PBEsol calculations with VASP 6.6.1 locate the strain along [0001] under uniaxial stress giving GaBO3 (R-3c) a uniaxial stress of 2.018 GPa (tolerance 0.400 GPa). Calculations are available only at -1.6, -0.8, +0.8 and +1.6 %.

A first calculation at +1.6 % yields 3.663 GPa. The value is too high. Since more stretching needs more tensile stress, the next setting is +0.8 %, which gives 1.835 GPa. This is within tolerance of the target, and no further runs are needed.